Calculations with HSE06@PBE in GPAW 26.7.0 are used to find the pressure that gives MgZnSnO4 (Imma) a minimum direct gap of 3.424 eV, with a tolerance of 0.009 eV. The crystal structures had been relaxed with PBEsol before these calculations. Runs are available at 0, 1.5, 3 and 6 GPa and at no intermediate or further settings.

A first run at 0 GPa results in 3.339 eV. With the first run at the edge of the range giving too low a value, the search could only move in one direction. 3 GPa was therefore used next and gave 3.429 eV. The result is within the tolerance, which ends the search. In total, two runs were needed. An interpolation between the runs gives about 2.83 GPa for exactly 3.424 eV.